Of 10 crystals that contain indium, which reaches a band gap of 1.609 eV, within 0.060 eV? Calculations with revTPSS in VASP answer this, one candidate at a time. All calculations used structures relaxed earlier with PBEsol.

For all candidates the mean atomic mass is known and listed below.

<table>
<tr><th>candidate</th><th>structure</th><th>mean atomic mass (u)</th></tr>
<tr><td>Al3GaIn2N6</td><td>Cm</td><td>38.7</td></tr>
<tr><td>Sc2AlInO6</td><td>R3</td><td>32.8</td></tr>
<tr><td>YSc2In2N5</td><td>I4mm</td><td>47.8</td></tr>
<tr><td>ScGaInN3</td><td>Imm2</td><td>45.3</td></tr>
<tr><td>Y2Sc2AlInN6</td><td>P2/m</td><td>41.1</td></tr>
<tr><td>Ga2InP3</td><td>R3</td><td>57.9</td></tr>
<tr><td>In4Sb2AsP</td><td>Cm</td><td>101.1</td></tr>
<tr><td>Al2InAsP2</td><td>P3m1</td><td>50.9</td></tr>
<tr><td>InSb</td><td>wurtzite</td><td>118.3</td></tr>
<tr><td>InAgAu4</td><td>P-6m2</td><td>168.4</td></tr>
</table>

Among crystals that contain indium, those with a higher mean atomic mass have mostly had a smaller band gap in earlier results, and the search uses this.

For YSc2In2N5, the first candidate, the band gap is 0.602 eV. The value falls short of the target, so the next candidate has a lower mean atomic mass. Al3GaIn2N6, at 38.7 u, gives 1.598 eV. The result is within the tolerance. This crystal is the one sought, found after two runs.